Which biaxial strain in the (001) plane puts the mean nearest-neighbour distance of Zr2Ti2NbN5 (C2/m) at 2.145 Å, within 0.001 Å? Calculations with r2SCAN in VASP settle it. Runs are only available at -3, -2, -1 and 0 %.

The first run, at 0 %, gives 2.153 Å.

Since stretching a crystal usually moves its atoms apart and the value so far is too high, −2 % is the next setting to try. It gives 2.145 Å. That is close enough, so the search stops after two runs.